Calculations with PET-OMat-S (UPET 0.3.1) were used to establish which biaxial strain in the (001) plane brings the density of CdAg2 (Immm) to 9.82 g/cm³, with a tolerance of 0.02 g/cm³. Runs are restricted to -2.4, -1.2, 0, +1.2 and +2.4 %.

Starting at 0 %, the calculation yields 9.63 g/cm³. It is known that stretching a crystal usually lowers its density. With the current value too low, -1.2 % is chosen next and yields 9.74 g/cm³.

Next, -2.4 % is chosen as the available setting nearest to -2.1 %, where a straight line through the last two results meets the target. It gives 9.81 g/cm³. The result meets the target of 9.82 g/cm³ within the tolerance, which ends the search.

Below, the complete set of runs described in this section is given in the sequence in which they were made.

```
strain (%),density (g/cm³)
0,9.63
-1.2,9.74
-2.4,9.81
```